Here we search 8 crystals of space group I-42d for one with a shear modulus of 37 GPa, accepting a deviation of 1 GPa. The calculations, made one candidate at a time, use PBE in GPAW. Earlier calculations have already given the formation energy of every candidate. These values are collected in the following table.

```
candidate  formation energy (eV/atom)
LiGaS2                         -1.037
ZnSnAs2                        -0.191
ZnGeAs2                        -0.166
LiInS2                         -0.962
LiInTe2                        -0.637
ZnGeP2                         -0.235
ZnSiAs2                        -0.194
LiAlS2                         -1.294
```

Among crystals of space group I-42d, a higher formation energy has mostly gone together with a higher shear modulus in earlier results. This helps us decide which candidate to try next.

For the first run we choose ZnSnAs2, and obtain 31 GPa.

Because this is too low, the next run is for ZnGeAs2, a crystal with a higher formation energy (-0.166 eV/atom). It yields 37 GPa.

This is the crystal we were looking for, and the search ends here after two runs.